Finding the number of layers that gives HfSe2 (CdI2 type) a chosen band gap

The question is at which number of layers the band gap of HfSe2 (CdI2 type) reaches 0.52 eV, within 0.01 eV. Calculations with WC in SIESTA 5.4.2 answer it. Before these calculations, all structures were relaxed with PBE+D3(BJ). Only the settings 1, 2, 3 and 4 layers are available for runs.

At 3 layers the result is 0.37 eV. The value is too low. One run gives no direction. The second run, at 2 layers, yields 0.41 eV. The value moved toward the target without reaching it. The next setting is 1 layer. It yields 0.52 eV. This is close enough to the target. No further runs are needed.

The table below lists all runs in the order in which they were made.

\begin{tabular}{lr}
\hline
layers & band gap (eV) \\
\hline
3 & 0.37 \\
2 & 0.41 \\
1 & 0.52 \\
\hline
\end{tabular}